At which biaxial strain in the (0001) plane does the effective hole mass of GaInS2 (R3m) reach 0.344 mₑ, within 0.005 mₑ? I answer this with PBE+D3(BJ) calculations in VASP. Keep in mind that the calculations cover just -2, -1, 0, +1 and +2 %. Values in between were not computed.

The first calculation is at 0 %. It gives 0.315 mₑ. This is too low, and one run does not tell me which way to go. So I make a second run at +1 %, which gives 0.283 mₑ. The linear estimate from the last two runs is about -0.9 %. I use -1 %, the nearest available setting, which gives 0.335 mₑ. That step was in the right direction, though too small. At -2 %, further along, I get 0.360 mₑ. Neither -2 % nor -1 % gives a result within the tolerance, although they are neighbours and 0.344 mₑ lies between their results. There is no setting in between to try. The closest is -1 %, at 0.335 mₑ, and a straight line between the two results suggests about -1.4 %.